Tuning the maximum zone-centre phonon frequency without LO shift of Sr2ZrTiO6 (P4/mmm) through the pressure

For Sr2ZrTiO6 (P4/mmm), the goal is a maximum zone-centre phonon frequency without LO shift of 1049 cm⁻¹, with a tolerance of 8 cm⁻¹. The setting to vary is the pressure, and each run is a rigid-ion Morse calculation in LAMMPS. The available runs cover 0, 5, 10 and 15 GPa and nothing in between.

Starting from 0 GPa, the calculation gives 942 cm⁻¹. With the first run at an extreme setting already falling short, the search can move in one direction only. It continues with 5 GPa and obtains 1000 cm⁻¹. Treating the change between the last two runs as linear, we expect the target near 9.2 GPa. The run at 10 GPa, the nearest available, gives 1053 cm⁻¹. The value meets the target of 1049 cm⁻¹ within the tolerance. The search is complete after three runs.